To find which of 12 films that contain aluminium has a band gap of 0.53 eV within 0.08 eV, I calculated the candidates one by one using VASP at the PBEsol level.

I list below the mean nearest-neighbour distance of the candidates, as known from earlier calculations.

```
candidate          crystal structure    film  mean nearest-neighbour distance (Å)
Al2Ga2InAs5(100)               I-4m2   8.1 Å                                2.460
AlGa4AsP4(11-20)                 R3m   5.8 Å                                2.348
AlIn4AsP4(11-20)                 R3m   4.1 Å                                2.444
Al3Ga2As2P3(010)                  Cm   3.9 Å                                2.319
Al3Ga2AsP4(11-20)                R3m   5.8 Å                                2.350
TaAlSiC(11-20)                   R3m   6.1 Å                                2.119
NbAlO4(010)                 P2_12_12   4.9 Å                                1.833
Al5Sb3As2(100)                 I-4m2   6.3 Å                                2.548
AlBAsN(010)                       Cm   6.6 Å                                1.665
AlTlAsP(11-20)                  P3m1  12.3 Å                                2.454
Al2Ga3AsP4(010)                   Cm   7.8 Å                                2.343
Al3Ni(11-20)                    R-3m   4.2 Å                                2.510
```

Earlier results for films that contain aluminium show that those with a larger mean nearest-neighbour distance mostly have a smaller band gap, and I used this to guide the choice.

1. A first calculation for Al3Ga2As2P3(010) gave 1.89 eV.
2. To bring the value down, I chose Al3Ni(11-20), whose mean nearest-neighbour distance is larger at 2.510 Å. Its result was 0.00 eV.
3. I estimated the required mean nearest-neighbour distance at about 2.456 Å with a straight line through the last two points. AlTlAsP(11-20), at 2.454 Å, was the closest match left and gave 0.48 eV.

Its value matches the target of 0.53 eV within the tolerance, so this is the crystal I was looking for.